Finding a wanted Debye temperature among crystals of space group P4/mmm

This search asks which of 10 crystals of space group P4/mmm has a Debye temperature of 434.4 K to within 10.0 K. Candidates are calculated one by one with SevenNet-l3i5, using SevenNet.

From earlier calculations, the candidates have the following mean nearest-neighbour distances.

```
candidate  mean nearest-neighbour distance (Å)
HfVN2                                   2.1901
Mg4SiGe                                 2.7593
Sr2NbSnO6                               2.2249
GePbSeS                                 2.9314
TiSnPb2O6                               2.1561
NaYPb2O6                                2.2760
HfNbNi2                                 2.6806
Ho2ZnPd                                 3.0453
YCd4PO4                                 2.3480
BaZrAl2O6                               2.0184
```

The choice is guided by a trend seen in earlier results for crystals of space group P4/mmm: a larger mean nearest-neighbour distance mostly means a lower Debye temperature.

For BaZrAl2O6, the first candidate, the Debye temperature is 638.2 K.

The result is above the target. Next is HfNbNi2, with a larger mean nearest-neighbour distance of 2.6806 Å, which gives 221.7 K.

Linear estimation from the last two results points to a mean nearest-neighbour distance of about 2.3424 Å. Next is YCd4PO4, closest at 2.3480 Å, giving 286.1 K.

We need a higher value, so we choose TiSnPb2O6 with its smaller mean nearest-neighbour distance of 2.1561 Å. It gives 427.6 K.

This crystal meets the target of 434.4 K, so the search stops after four runs.